### The pressure at which Sn2TeS (P4/mmm) reaches a given lattice parameter a

At which pressure does the lattice parameter a of Sn2TeS (P4/mmm) reach 4.3229 Å, within 0.0030 Å? Calculations with r2SCAN in the unnamed code answer this. The choice of setting is limited to 0, 0.5, 1 and 2 GPa.

At 0.5 GPa, the first run gives 4.3082 Å. The result is too low. Recall that pressure usually shortens the lattice parameters. We therefore try 0 GPa and get 4.3220 Å. That is close enough. The search took two runs.